## Which of the crystals that contain aluminium has the wanted maximum zone-centre phonon frequency without LO shift?

Using VASP 6.6.1 with PBE, candidates from 11 crystals that contain aluminium are calculated one by one until the maximum zone-centre phonon frequency without LO shift matches 784.5 cm⁻¹ within 20.0 cm⁻¹.

Before starting, look at the volume per atom of the candidates, which earlier calculations provide:

| candidate | structure | volume per atom (Å³) |
|---|---|---|
| Al2Ga3Sb3As2 | R3m | 27.31 |
| NbAl3 | I4/mmm | 16.04 |
| AlPt2 | I4/mmm | 14.92 |
| Al3AsPN | P3m1 | 17.99 |
| AlGaIn2Sb4 | P-42m | 33.23 |
| Al4Sb2AsP | R3m | 26.05 |
| VAlO4 | Cmmm | 9.54 |
| ScAlIn2N4 | P-42m | 14.18 |
| VAlO4 | I-4m2 | 10.43 |
| InAlN2 | R-3m | 10.72 |
| Al4Ni3Rh | Im-3m | 12.57 |

In earlier results for crystals that contain aluminium, crystals with a larger volume per atom mostly show a lower maximum zone-centre phonon frequency without LO shift. That is the rule used here to select candidates.

The first candidate is Al4Sb2AsP, with a maximum zone-centre phonon frequency without LO shift of 407.8 cm⁻¹.

The result is too low, so the search moves to a smaller volume per atom. For VAlO4 (Cmmm), with 9.54 Å³, the value is 790.0 cm⁻¹.

That is within the tolerance, so this crystal is the answer, found after two runs.